The aim is to establish, by PBEsol calculations in VASP 6.6.1, the strain along [100] under uniaxial stress at which the density of Si4GeC (Imm2) equals 3.318 g/cm³ to within 0.004 g/cm³. For this study, calculations are possible at -3, -1.5, 0, +1.5 and +3 % and at no other setting.

Starting at +1.5 %, the value obtained is 3.251 g/cm³.

Because stretching a crystal usually lowers its density, a value that is too low points towards 0 %. That setting is run next and yields 3.273 g/cm³.

A straight line through the last two runs reaches the target at about -3.1 %. The nearest available setting is -3 %, which gives 3.318 g/cm³.

That lies within tolerance, and no further runs are needed.